Which value of the biaxial strain in the (001) plane brings LaTiO3 (cubic perovskite) to the wanted density

The question was what biaxial strain in the (001) plane brings the density of LaTiO3 (cubic perovskite) to 6.16 g/cm³, give or take 0.02 g/cm³. I searched for the answer with optB88-vdW in VASP 6.6.1. The settings available to me are -2.4, -1.2, 0, +1.2 and +2.4 %, and nothing in between.

I started at -1.2 % and got 6.43 g/cm³. The value so far was too high. Since stretching a crystal usually lowers its density, I knew which side to go to, and the next run at +1.2 % gave 6.25 g/cm³. Following a straight line through the last two results, I expected the target near +2.4 %. So I tried +2.4 %, the nearest setting, and got 6.15 g/cm³. This is close enough to 6.16 g/cm³, and the search ended with that run.